At which biaxial strain in the (010) plane does TaNbN2 (C2) have a strain normal to the plane of -0.64 %, within 0.07 %? We answer this question with PET-MAD-S 1.6 calculations in UPET 0.3.1. The calculations are possible at -1, -0.5, +0.5 and +1 % and at no other setting.

The search starts at -1 %, where the result is 0.66 %. The current value is too high, and a crystal that is stretched in a plane usually gets thinner across it. The next setting is therefore +0.5 %. It returns -0.32 %. We fit a straight line to the last two runs and find the target at roughly +0.99 %. Running at +1 %, the nearest available setting, gives -0.66 %. The search stops here, with three runs in total, because this value matches -0.64 % closely enough.